**Dependence of the density of states near the Fermi level of ReMoSeS3 (P3m1) on biaxial strain in the (0001) plane**

For ReMoSeS3 (P3m1), the biaxial strain in the (0001) plane is sought that gives a density of states near the Fermi level of 0.33 states/eV per atom, with a tolerance of 0.02 states/eV per atom. All runs use PBE+D3(BJ) in VASP. No setting other than -3, -1.5, 0, +1.5 and +3 % can be used in the runs.

First setting: −3 %. Result: 0.25 states/eV per atom. Since the result at the extreme setting was already too low, the search continues on the one remaining side with 0 %, which gives 0.41 states/eV per atom. On a linear estimate the target lies at about −1.5 %. Of the settings available, −1.5 % is nearest. It gives 0.33 states/eV per atom. That lies within the tolerance, and no further runs are needed.